Candidates: 9 crystals that contain carbon. Target: a minimum direct gap of 7.09 eV, within 0.20 eV. Method revPBE+D3(BJ), code CP2K, one candidate per run. Known values of mean atomic mass for the candidates:

| candidate | structure | mean atomic mass (u) |
|---|---|---|
| GeC | zinc blende | 42.3 |
| CO2 | Ima2 | 14.7 |
| Sn2CO2 | I-4m2 | 56.3 |
| CO2 | I-42d | 14.7 |
| KCdCO3F | P-6m2 | 32.9 |
| KCaCO3F | P-6m2 | 22.6 |
| Sr2CN2Cl2 | C2/m | 40.9 |
| KSrCO3F | P-6m2 | 29.4 |
| Ge2CO2 | I-4m2 | 37.9 |

In earlier results for crystals that contain carbon, the minimum direct gap is mostly smaller when the mean atomic mass is higher. This is used to choose the next candidate. The first candidate is KSrCO3F, with a calculated minimum direct gap of 4.42 eV. The value is below the target, so CO2 (Ima2) comes next. Its mean atomic mass, 14.7 u, is lower, and its result is 7.06 eV. This crystal meets the criterion, so no further candidates are checked.